**On the biaxial strain in the (001) plane required for a given mean nearest-neighbour distance of MgO (rock salt)**

The task is to find the biaxial strain in the (001) plane at which the mean nearest-neighbour distance of MgO (rock salt) reaches 2.095 Å, within 0.002 Å. This is answered by calculations with PBEsol in VASP. Only the settings -1.5, -1, -0.5 and 0 % are available for the runs.

The search begins at 0 %, where the result is 2.105 Å. It is known that stretching a crystal usually moves its atoms apart. As the value so far is too high, the next setting lies on the side this indicates, and the run at -0.5 % gives 2.094 Å. At -0.5 %, the value of 2.094 Å meets the target of 2.095 Å, and the search is complete after two runs. By interpolation between the runs, a value of exactly 2.095 Å corresponds to about -0.455 %.